### Steering the mean nearest-neighbour distance of Ga3Sb2As (I-4m2) with the biaxial strain in the (001) plane

The goal is to find the biaxial strain in the (001) plane at which the mean nearest-neighbour distance of Ga3Sb2As (I-4m2) comes to 2.5480 Å, give or take 0.0030 Å. The tool for this is LDA, run in GPAW. The calculations could be run only at 0, +1.5, +3 and +4.5 %.

We start at 0 %. The result is 2.5426 Å. So far the value is too low. Physics tells us that stretching a crystal usually moves its atoms apart. That points the search toward +1.5 %. The run there gives 2.5565 Å. The two neighbouring settings 0 % and +1.5 % enclose the target of 2.5480 Å. Yet neither result lands within the tolerance. There is no setting in between to try. The best available is 0 %, at 2.5426 Å. A linear estimate places the target near +0.6 %.